The question here is which of 14 crystals that contain selenium reaches a density of 2.66 g/cm³, give or take 0.20 g/cm³. We calculated the density one candidate at a time, using r2SCAN+D3(BJ) in the unnamed code. Here is the mean atomic mass of each candidate, which is known before the search starts.

\begin{tabular}{lr}
\hline
candidate & mean atomic mass (u) \\
\hline
LiH3Se3C (Pna2\_1) & 32 \\
GaInTeSe2 (R3m) & 94 \\
Pt3Te4Se2 (R3) & 139 \\
ZrTiSe4 (C2/m) & 76 \\
Na7LiSe4 (P-43m) & 40 \\
GeSnSe2S2 (Pm) & 69 \\
NiPt2Se6 (R-3) & 103 \\
WSeS (P-6m2) & 98 \\
TaSe2 (P6\_3/mmc) & 113 \\
CsNaSe (half-Heusler) & 78 \\
AgAsSe2 (R-3m) & 85 \\
ZrSeS (P1) & 67 \\
WMoSeS3 (Pm) & 76 \\
Zr3SeS5 (R3) & 57 \\
\hline
\end{tabular}

To pick candidates, we used a trend from earlier results for crystals that contain selenium. There, a higher mean atomic mass mostly comes with a higher density.

First we calculated CsNaSe: 3.28 g/cm³. This is higher than we want, so we went to GeSnSe2S2, whose mean atomic mass of 69 u is lower. We get 4.98 g/cm³. Against our rule of thumb, GeSnSe2S2 ends up further from the target. This shows that the mean atomic mass is not the only thing that counts, so we continued the search. Since the value is too high, Na7LiSe4 is tried next because of its lower mean atomic mass of 40 u. Its result is 2.75 g/cm³. That is close enough, so this is the one.